## Finding the pressure at which Sr2AlSbO6 (Fm-3m) reaches a target change in volume per atom

The change in volume per atom of Sr2AlSbO6 (Fm-3m) is to be brought to -8.5 %, within 0.4 %, by choosing the pressure. The calculations use Quantum ESPRESSO with PBE. Calculations can be done at 5, 10, 15 and 20 GPa and at no other setting.

The search begins at 10 GPa, with a result of -5.6 %. The value is too high. Since a single run does not show the direction, a second one follows at 5 GPa and gives -3.0 %. A straight line through the last two runs reaches the target at about 15.6 GPa. The nearest setting available is 15 GPa, which gives -7.8 %. The last change went the right way without reaching the target. Continuing to 20 GPa gives -9.8 %. The neighbouring settings 15 GPa and 20 GPa give results on either side of -8.5 %, but neither lies within the tolerance. The closer of the two is 15 GPa, with -7.8 %. A straight line between the two results reaches -8.5 % at about 16.8 GPa.

All runs described in this section are collected in the following table in the order they were carried out.

| pressure (GPa) | change in volume (%) |
|---|---|
| 10 | -5.6 |
| 5 | -3.0 |
| 15 | -7.8 |
| 20 | -9.8 |